Selection among crystals that contain barium by band gap

Among 11 crystals that contain barium, one with a band gap of 3.365 eV to within 0.100 eV is sought. Candidates are calculated one after another, using LDA in PySCF. Structural relaxation preceded the calculations and was carried out with r2SCAN. The table below gives the known mean atomic mass of every candidate.

```
candidate          structure  mean atomic mass (u)
Ba2HfTiO6               P4mm                 59.70
BaSrZr2O6              I-42m                 50.34
BaGe3                   R-3m                 88.81
BaO                rock salt                 76.66
Ba2CuAuAs2             P-6m2                114.17
BaTiS3      cubic perovskite                 56.28
BaSbPO2               P4/mmm                 64.41
BaO2                    Pnma                 56.44
Ba3Ge7Pb2               C2/m                111.23
Ba2TlPCl2              P-6m2                 96.82
Ba2HfTiO6               Amm2                 59.70
```

Earlier results show that for crystals that contain barium the band gap is mostly smaller when the mean atomic mass is higher. The choice of candidates follows this trend.

For the first candidate, Ba2HfTiO6 (Amm2), the band gap comes out as 2.637 eV.

The result is too low. The next candidate therefore has a lower mean atomic mass: BaSrZr2O6, at 50.34 u, which gives 3.331 eV.

This lies within the tolerance, which identifies this crystal as the one sought.